Calculations with BLYP in Quantum ESPRESSO are performed on one candidate at a time to find which of 8 crystals that contain gallium has a band gap of 2.538 eV, within 0.100 eV. Prior to these calculations, the structures were relaxed with PBEsol. For all candidates the mean atomic mass is available beforehand, as given below.

| candidate | structure | mean atomic mass (u) |
|---|---|---|
| GaInSbAs | Pmm2 | 95.3 |
| ScGaO3 | Cm | 32.5 |
| GaAlAs2 | P3m1 | 61.6 |
| MgGa2GeN4 | I-4 | 36.6 |
| Ga2SbAs | R3m | 84.0 |
| GaInO3 | R3c | 46.5 |
| ScGa2In3N6 | Cm | 51.1 |
| Ga3AlN4 | Pm | 36.5 |

Among crystals that contain gallium, a higher mean atomic mass has been found in earlier results to go mostly with a smaller band gap, and the selection was guided accordingly.

The first crystal examined is ScGa2In3N6, and its band gap is 0.896 eV. The result lies below the target. Accordingly, ScGaO3, whose mean atomic mass of 32.5 u is lower, is calculated next and gives 2.970 eV. A straight-line estimate through the latest two results gives a mean atomic mass of about 36.4 u. Of the candidates not yet calculated, Ga3AlN4 lies nearest, at 36.5 u, and yields 2.548 eV. The target of 2.538 eV is reached within the tolerance, and the search was completed after three runs with this crystal.